### Screening crystals that contain cadmium for a chosen band gap

Among 12 crystals that contain cadmium, we are looking for one with a band gap of 0.95 eV, within 0.05 eV. We compute the band gap for one crystal after another, using PBEsol in VASP. Earlier calculations give us the formation energy of every candidate, as listed here:

| candidate | structure | formation energy (eV/atom) |
|---|---|---|
| MgCd5Se3S3 | Pm | -0.70 |
| Cd2AsCl | R3m | -0.32 |
| Cd2AgAu | Heusler | -0.14 |
| Zn4BeCdHg2Te4Se4 | Fmm2 | -0.40 |
| CdPbTe2 | Cm | -0.31 |
| Mg3Zn2Cd4Se9 | Cm | -0.80 |
| Mg2CdGeO4 | Cm | -1.67 |
| MgCd7Se2S6 | P3m1 | -0.70 |
| ZnCdSiO4 | I2_12_12_1 | -1.97 |
| CaCd2As2 | P-3m1 | -0.58 |
| CdNiO2 | R-3m | -0.79 |
| Mg2Cd2Te3Se | Fmm2 | -0.66 |

Earlier results give a useful rule for crystals that contain cadmium: where the formation energy is higher, the band gap is mostly smaller. We let this guide the choice.

Our first choice is Mg3Zn2Cd4Se9, and we get 1.09 eV.

The result exceeds the target, so a higher formation energy is needed. MgCd5Se3S3 has -0.70 eV/atom and gives 0.92 eV.

That settles it: this is the crystal we were looking for, found after two runs.